### Finding the thickness of a film with (10-10) faces that gives ZnTe (wurtzite) a chosen ionisation energy

The task is to find the thickness of a film with (10-10) faces at which ZnTe (wurtzite) has an ionisation energy of 5.31 eV, to within 0.01 eV. The calculations use RPBE+D3 in VASP 6.6.1. A relaxation with PBE preceded these calculations and provided the crystal structures. Only the following settings are available for runs: 3.8, 7.5, 11.3 and 15.1 Å.

Starting at 11.3 Å, we find 5.12 eV. The value is below the target. With only one run we do not yet know the direction, so we try 15.1 Å and obtain 5.11 eV. We moved away from the target, so the next run is at 7.5 Å, on the opposite side. It gives 5.17 eV. We moved in the right direction, but not far enough. The next run, at 3.8 Å, gives 5.31 eV. That is within the tolerance, and the search is complete.